# Search for a wanted effective hole mass among crystals of two elements

Out of 15 crystals of two elements, one with an effective hole mass of 1.444 mₑ is wanted, within 0.090 mₑ. The effective hole mass of each candidate is calculated separately, with r2SCAN in GPAW. Earlier calculations give the minimum direct gap of each candidate, as listed below.

```
candidate,structure,minimum direct gap (eV)
Ta2O5,Cmmm,3.296
TlBr,zinc blende,3.320
TiO2,Pbca,2.686
Bi2Se3,Pnma,1.265
AlAs,zinc blende,2.617
SrS,rock salt,3.423
Li3Sb,P6_3/mmc,2.335
Al2Se3,R3,1.694
GaP,wurtzite,1.739
Si5Ge,Imm2,1.258
V2O5,Pmmn,2.345
SiGe11,P3m1,0.481
SrO2,I4/mmm,3.527
B2Se3,P3_121,2.046
As2O3,Fdd2,4.003
```

For crystals of two elements, earlier results indicate that the effective hole mass is mostly larger where the minimum direct gap is larger. The choice of candidates follows this trend.

First, Si5Ge is calculated, giving 0.201 mₑ.

The result is below the target. We therefore move to a crystal with a larger minimum direct gap, namely TiO2 (2.686 eV), which gives 1.508 mₑ.

With this result, the search for a crystal near 1.444 mₑ is complete.